Looking through elemental crystals for the right elastic constant C44

Which of 13 elemental crystals has an elastic constant C44 of 34 GPa, to within 3 GPa? We calculate the elastic constant C44 for one candidate at a time, using PET-OMat-S in UPET.

Earlier calculations provide the following values of the volume per atom for the candidates.

| candidate | structure | volume per atom (Å³) |
|---|---|---|
| Bi | fcc | 31.183 |
| Ca | I4/mmm | 42.063 |
| Hf | hcp | 22.408 |
| Na | I4/mmm | 36.935 |
| Ag | fcc | 17.861 |
| Ir | fcc | 14.515 |
| Co | Fd-3m | 11.401 |
| Mg | I4/mmm | 22.707 |
| Rh | Fd-3m | 15.033 |
| Ac | fcc | 45.447 |
| Ti | P6/mmm | 17.144 |
| Mo | bcc | 15.789 |
| K | bcc | 72.873 |

Earlier results for elemental crystals show that those with a larger volume per atom mostly have a lower elastic constant C44. We use this to guide our choice.

1. The first candidate is Mo. Its elastic constant C44 comes out as 93 GPa.
2. That is too high, so we pick a crystal with a larger volume per atom: Bi, whose volume per atom is 31.183 Å³. It gives 15 GPa.
3. If we draw a straight line through the last two results, the target falls at a volume per atom of roughly 27.433 Å³. The closest remaining candidate is Mg (22.707 Å³), which gives 31 GPa.

This lies within the tolerance, so we have found our crystal after three runs.